Goal: find among 14 crystals of space group F-43m that contain oxygen a crystal whose maximum zone-centre phonon frequency without LO shift is 761.1 cm⁻¹, within 10.0 cm⁻¹. Each candidate was calculated separately with SevenNet-l3i5 in SevenNet.

The volume per atom of each candidate was already known from earlier calculations and is listed below.

```
candidate   volume per atom (Å³)
BaNaZrTaO6                  14.1
CaAlPbBiO6                  12.9
Al4CdSnO8                   11.3
BaSrTbTaO6                  15.4
SiCO4                       13.5
Zn4SiSnO8                   11.1
BaSrTaInO6                  14.5
LiLaHfTiO6                  12.7
Sc4ZnCdO8                   12.8
CsLiMoO4                    22.5
CdFe5O8                     11.9
BaCaInRuO6                  13.8
BaSrTiNbO6                  13.4
ZnAl4CdO8                   10.3
```

We used a trend from earlier results for crystals of space group F-43m that contain oxygen: those with a larger volume per atom mostly have a higher maximum zone-centre phonon frequency without LO shift.

1. For Sc4ZnCdO8, the first candidate, the result was 602.9 cm⁻¹.
2. This was too low, so a crystal with a larger volume per atom came next: BaSrTbTaO6, whose volume per atom is 15.4 Å³. It gave 817.0 cm⁻¹.
3. A linear estimate gave about 14.7 Å³ for the volume per atom. The closest candidate left was BaSrTaInO6, with 14.5 Å³, and it came out at 813.1 cm⁻¹.
4. Too high. The next candidate, SiCO4, had a smaller volume per atom of 13.5 Å³ and came out at 1294.3 cm⁻¹.
5. SiCO4 did not follow the rule of thumb: its result lay further from the target. The volume per atom was not all that mattered, so we kept going. Since the result was too high, we chose CaAlPbBiO6, with a smaller volume per atom (12.9 Å³). Its result was 759.6 cm⁻¹.

This crystal met 761.1 cm⁻¹, which ended the search after five runs.